### Searching crystals that contain zirconium for a target density

Using r2SCAN in the unnamed code, we go through 12 crystals that contain zirconium one by one, looking for a density of 7.958 g/cm³ within 0.200 g/cm³.

We already have the mean atomic mass for all candidates, as listed below.

| candidate | structure | mean atomic mass (u) |
|---|---|---|
| ZrHf2TiC2N2 | P4/mmm | 69 |
| ZrHfO4 | C2/m | 56 |
| ZrNb2C3 | P-3m1 | 52 |
| Ba2ZrPdO6 | Fm-3m | 57 |
| Zr3N | R-3c | 72 |
| ZrTiTa2W2 | Pmna | 145 |
| ZrSO | P2_13 | 46 |
| Zr4AlSiN2 | P-6m2 | 56 |
| ZrNi4Sn | F-43m | 74 |
| ZrFe6Ge4 | R-3m | 65 |
| Zr2ZnPbS6 | Pmm2 | 65 |
| ZrGeO3 | cubic perovskite | 42 |

Earlier results for crystals that contain zirconium show that those with a higher mean atomic mass mostly have a higher density, which helps choose where to look next.

The search begins with ZrGeO3. Its density is 5.074 g/cm³.

Too low a value calls for a higher mean atomic mass. The candidate ZrNi4Sn, with 74 u, is calculated next and gives 9.124 g/cm³.

The result is too high, so the next mean atomic mass should be lower. ZrFe6Ge4 has 65 u. It gives 7.854 g/cm³.

That fits the target of 7.958 g/cm³, so this crystal is the answer.